## Setting the lattice parameter a of Ge5Sn (Cm) by pressure

At what pressure does the lattice parameter a of Ge5Sn (Cm) reach 15.213 Å, within 0.005 Å? Calculations with r2SCAN in VASP answer this. Calculations can be done for 0.5, 1, 1.5 and 2 GPa and for no other setting.

Start at 2 GPa. This gives 15.181 Å.

So far the result is too low. We know that pressure usually shortens the lattice parameters. That points to 1.5 GPa, which gives 15.215 Å. This meets the target, 15.213 Å, within the tolerance. The search took two runs.